Which of the crystals of space group P3m1 that contain selenium had the maximum zone-centre phonon frequency without LO shift we wanted

We had 13 crystals of space group P3m1 that contain selenium and wanted one with a maximum zone-centre phonon frequency without LO shift of 139.20 cm⁻¹, give or take 8.00 cm⁻¹. Each candidate took its own PBEsol calculation in VASP, one after the other.

This was the mean atomic mass we already knew for each candidate:

| candidate | mean atomic mass (u) |
|---|---|
| Cd4SeS3 | 78.10 |
| MnCdSe2 | 81.32 |
| HgPbTeSe | 153.59 |
| Cr2SeS | 53.76 |
| MgZn3Se4 | 67.04 |
| Cd3SnTeSe3 | 102.56 |
| Hg4Te3Se | 158.02 |
| Hg3Te2Se | 155.99 |
| Cd5Hg3SeS7 | 91.70 |
| Y2CdSe4 | 86.59 |
| MgBeSe2 | 47.81 |
| CdSn2Te2Se | 114.00 |
| Zn3Cd3SeS5 | 64.39 |

We relied on a trend from earlier results for crystals of space group P3m1 that contain selenium: a higher mean atomic mass mostly came with a lower maximum zone-centre phonon frequency without LO shift.

The first candidate was Cr2SeS, and its maximum zone-centre phonon frequency without LO shift came out as 309.01 cm⁻¹.

To bring the value down, the next pick had a higher mean atomic mass. It was CdSn2Te2Se, whose mean atomic mass was 114.00 u, and the result was 140.13 cm⁻¹.

So this was the crystal we had been looking for.